Protocol: finding a chosen density within a set of crystals that contain zirconium

This experiment searches 10 crystals that contain zirconium for a density of 4.93 g/cm³, allowing 0.09 g/cm³ either way. Each candidate is calculated separately with PBE+D3(BJ), using VASP 6.6.1. The mean atomic mass of each candidate is already known and is listed below.

```
candidate,mean atomic mass (u)
ZrPbN2 (P3m1),81.61
ZrHf2Se2S4 (C2/m),81.60
ZrTiN2Cl2 (Pmm2),39.67
ZrTi3Te2Se6 (Pm),80.32
ZrSnTeS3 (P3m1),72.29
ZrNbMo4S12 (Cm),52.93
ZrSeS (P2_1/m),67.42
ZrBrN (R-3m),61.71
ZrSn4Se2S8 (P3m1),65.37
ZrPt2Te5Se (P3m1),133.15
```

For crystals that contain zirconium, earlier results suggest that the mean atomic mass and the density mostly rise together. Candidates with a higher mean atomic mass are therefore expected to have a higher density.

The first run is for ZrPt2Te5Se and gives 8.76 g/cm³. Because the last result exceeds the target, ZrSn4Se2S8 is taken next for its lower mean atomic mass of 65.37 u. Its result is 4.72 g/cm³. A straight line through the last two results puts the target at a mean atomic mass of about 68.89 u. Of the remaining candidates, ZrSeS comes nearest (67.42 u), and it gives 4.83 g/cm³. The result lies below the target, which points to a higher mean atomic mass. The next candidate is ZrSnTeS3, with 72.29 u, and it gives 4.98 g/cm³. That is within the tolerance, so this is the crystal the search was meant to find.